At which biaxial strain in the (110) plane does the density of MgF2 (rutile) reach 3.06 g/cm³, within 0.01 g/cm³? Calculations with TM in VASP answer this. Calculations can be done at 0, +1, +2 and +3 % and at no other setting.

At 0 %, the first run gives 3.21 g/cm³. It is known that stretching a crystal usually lowers its density. With the current value too high, the search continues at +2 %, which yields 3.11 g/cm³. By a linear estimate from the last two runs, the target lies at about +3.0 %. The next run is at +3 %, the nearest available setting, and gives 3.06 g/cm³. This agrees with 3.06 g/cm³ to within the tolerance, and the search is complete.